Sc2Al3In2N7 (R3m): finding the biaxial strain in the (0001) plane that gives a chosen minimum direct gap

For Sc2Al3In2N7 (R3m) I wanted the biaxial strain in the (0001) plane at which the minimum direct gap reaches 1.415 eV, within 0.010 eV. I searched for it with PBEsol calculations in VASP. The settings are limited to -3, -2, -1 and 0 %, so any run has to use one of them.

The first run, at 0 %, gave 1.500 eV.

Starting from the extreme setting gave a result above the target, so there was only one direction left to go. I moved to −2 %, and the result was 1.316 eV.

A straight line through the last two runs reaches the target at about −0.9 %. The nearest setting available is −1 %, and it gave 1.412 eV.

Since this lies within the tolerance, no further runs were needed. The search took three runs in total.

Here is the complete list of runs, in the sequence in which I made them:

```
strain (%)  minimum direct gap (eV)
0                             1.500
−2                            1.316
−1                            1.412
```